## Finding the pressure at which NaLi2TiCuSe4 (P-42m) reaches a given lattice parameter a

Problem: find the pressure for which the lattice parameter a of NaLi2TiCuSe4 (P-42m) equals 6.124 Å within a tolerance of 0.010 Å. Calculations use CHGNet 0.3.0 in the chgnet package. Consider only 0, 1, 2 and 4 GPa, since runs at any other setting are not possible here.

We begin at 0 GPa and obtain 6.301 Å. With the value too high, the next setting is chosen on the side indicated by the fact that pressure usually shortens the lattice parameters. This is 2 GPa, and the result is 6.123 Å. This lies within the tolerance, and the search ends.